Progress on finding the biaxial strain in the (001) plane that gives ZrSnPb2O6 (Cm) the wanted density

The question for this part of the work was at what biaxial strain in the (001) plane the density of ZrSnPb2O6 (Cm) comes to 8.393 g/cm³, within 0.020 g/cm³. We answered it with SevenNet-0+D3(BJ) calculations in SevenNet. Our runs are restricted to -1.2, 0, +1.2 and +2.4 %, which means any answer must come from among these points.

At 0 %, the first calculation returned 8.292 g/cm³.

Since stretching a crystal usually lowers its density, and the value found so far was too low, the search shifted to −1.2 %, where the result was 8.380 g/cm³.

The target of 8.393 g/cm³ is therefore met at −1.2 %, where the value is 8.380 g/cm³, and two runs were needed to get there.